### Selecting from crystals that contain antimony by density

Using PET-OMAD-S in UPET 0.3.1, we calculate the density of 9 crystals that contain antimony one at a time until we find one that reaches 5.9 g/cm³ within 0.2 g/cm³.

To steer the search we use the mean atomic mass, which is already known for every candidate, as shown in the table below.

| candidate | mean atomic mass (u) |
|---|---|
| SbTe (P-3m1) | 124.7 |
| Cu4SbAs (P4mm) | 75.1 |
| GaCdSbS4 (I-4) | 61.7 |
| In3SbP2 (C222_1) | 88.0 |
| Zr3Ni3Sb4 (I-43d) | 93.7 |
| AlB2SbN2 (Cm) | 33.1 |
| PtSb2 (P-3m1) | 146.2 |
| Ga3In2SbAs4 (I-4m2) | 86.0 |
| Ga3InSb3N (R3m) | 87.9 |

Within crystals that contain antimony, earlier results show that a higher density is mostly found together with a higher mean atomic mass, and we let this guide the choice.

Our first choice is Ga3In2SbAs4, for which we obtain 5.5 g/cm³. To raise the result, a candidate with a higher mean atomic mass is selected: Zr3Ni3Sb4 (93.7 u), giving 8.5 g/cm³. The straight line through the two most recent results reaches the target at a mean atomic mass of about 87.0 u. Choosing the nearest remaining crystal, Ga3InSb3N with 87.9 u, we find 6.0 g/cm³. Since this is within the tolerance of the target, this crystal is the one we were looking for.